The volume per atom of ZrHf3O8 (I-42m) should come to 11.43 Å³, within 0.03 Å³. The share of Hf replaced by Sn that achieves this is sought with PBE in GPAW. The available settings are 0, 33.3, 66.7 and 100 %, and nothing in between can be run.

At 33.3 %, the first result is 11.52 Å³. That is too high. One run cannot show which way to go, so a second one follows at 0 %. It gives 11.36 Å³. With 0 % and 33.3 % adjacent and the target of 11.43 Å³ between their results, the search can go no further. Each misses the tolerance. The closer one is 0 %, giving 11.36 Å³. A line through both results meets the target at about 15 %.